Among 9 crystals of four elements, one is sought whose Debye temperature equals 151.51 K to within 20.00 K. Candidates are calculated in turn with MACE-MPA-0, using MACE 0.3.16.

Earlier calculations provide the volume per atom for every candidate. These values are given in the following table.

```
candidate    structure  volume per atom (Å³)
HfTi2CN2          I4mm                 10.59
CaMg3CdO5         Imm2                 11.46
Sn2Pb2Te3Se       Pmmm                 32.86
HfGe2SnO8         C222                 12.63
CdHg2Se2S         Imm2                 29.43
TiAlNiAg          P4mm                 14.87
AlCuHg2Se4         I-4                 26.28
Zr2TaAlW4       P4/mmm                 17.59
Fe2NiCuPt4      P4/mmm                 13.88
```

For crystals of four elements, previous results indicate that the Debye temperature is mostly lower where the volume per atom is larger. The choice of the next candidate is based on this trend.

CaMg3CdO5 is calculated first and gives 604.77 K.

Being too high, this result points to a crystal with a larger volume per atom. The choice falls on CdHg2Se2S (29.43 Å³), which yields 152.43 K.

This value agrees with the target of 151.51 K within the tolerance, so this crystal is the one sought.